For GeSn (Imm2), the strain along [010] under uniaxial stress was sought at which the calculated mean nearest-neighbour distance equals 2.613 Å within 0.001 Å. All runs used PBEsol in VASP. Runs are restricted to 0, +1.2, +2.4 and +3.6 %.

Starting at 0 %, the calculation yields 2.609 Å.

So far the result is too low, and stretching a crystal usually moves its atoms apart. The search therefore moves to +2.4 %, where the value is 2.616 Å.

Next, +1.2 % is chosen as the available setting nearest to +1.4 %, where a straight line through the last two results meets the target. It gives 2.613 Å.

The result meets the target of 2.613 Å within the tolerance, which ends the search.